**How to find the share of In replaced by Ga that gives In2O3 (R-3c) a wanted lattice parameter c**

Here we search for the share of In replaced by Ga that gives In2O3 (R-3c) a lattice parameter c of 13.4582 Å, with a tolerance of 0.0600 Å, by running MACE-MPA-0+D3(BJ) calculations in MACE 0.3.16. Runs are available at 0, 25, 50, 75 and 100 % and at no other settings.

To begin, we try 75 %. The result is 13.7533 Å. We are above the target, so we need a second point to see the trend. At 25 % we get 14.3352 Å. Wrong way. The next run goes to the other side, at 100 %, and yields 13.4714 Å. That is within the tolerance, and no further runs are needed.